Calculations with MS2 in GPAW are used, one candidate at a time, to find which of 12 crystals that contain mercury has a minimum direct gap of 0.405 eV to within 0.040 eV. Before these calculations, all structures were relaxed with PBEsol. The following table gives the known mean atomic mass of every candidate.

| candidate | mean atomic mass (u) |
|---|---|
| CaZnHgTe3 (P3m1) | 114.81 |
| CaHgAsI (Pmm2) | 110.62 |
| HgTe (P3_221) | 164.09 |
| MgZnHg2Se4 (Pmm2) | 100.84 |
| MgZnHg2Te4 (Pmm2) | 125.16 |
| NaLiHgTe2 (P-4m2) | 97.14 |
| MgZnHgTe3 (P3m1) | 112.18 |
| ZnCdHgTe3 (P3m1) | 126.86 |
| Ga2HgSe4 (I-4) | 93.70 |
| Zn5HgS6 (P3m1) | 59.99 |
| Li2HgGeO4 (C222_1) | 43.89 |
| MgZnHg2S4 (Pmm2) | 77.39 |

Among crystals that contain mercury, a higher mean atomic mass has mostly gone with a smaller minimum direct gap in earlier results, and the choice of candidates follows this.

1. First, MgZnHgTe3 is calculated, giving a minimum direct gap of 0.746 eV.
2. Too high a result points to a higher mean atomic mass, and ZnCdHgTe3, at 126.86 u, is calculated next, yielding 0.430 eV.

The tolerance is satisfied, which identifies this crystal as the one the search was looking for.